## Matching a wanted minimum optical phonon frequency within crystals of two elements

Among 9 crystals of two elements, we search for one whose minimum optical phonon frequency is 50 cm⁻¹ within 4 cm⁻¹. The candidates are calculated one by one with PBEsol, using the unnamed plane-wave code.

The table below gives the volume per atom for each candidate, taken from earlier calculations.

```
candidate	structure	volume per atom (Å³)
Pd2Ir7	P-31m	14.1
Si7Ge	R3m	20.3
Sc2Se3	P-3m1	24.2
MoSi2	Cmcm	13.5
CaTe	P6_3/mmc	38.5
Zn4Ni	I4/mmm	15.8
ThSb2	P4/nmm	28.6
V2Ga	I4/mmm	13.5
Nb2Ni	I4/mcm	15.2
```

In crystals of two elements, as earlier results show, the minimum optical phonon frequency mostly decreases as the volume per atom becomes larger. This served as our guide in the search.

Our first candidate, Sc2Se3, gives a minimum optical phonon frequency of 62 cm⁻¹. The result is above the target. We therefore pick ThSb2, whose volume per atom is larger at 28.6 Å³, and obtain 48 cm⁻¹. This crystal therefore meets the requirement, which completes the search after two runs.